Calculations with UPET at the PET-OMat-S level are employed to determine the biaxial strain in the (001) plane at which the in-plane stress of Ge6Te5Se (Cm) equals 0.4 GPa within 0.1 GPa. It should be kept in mind that the available settings are limited to -2, -1, +1 and +2 %.

At −2 %, the initial calculation yields −1.0 GPa. The result so far was too low, and since more stretching needs more tensile stress, the next run used +1 %, which gave 0.4 GPa. With 0.4 GPa at +1 %, the target of 0.4 GPa is met after two runs.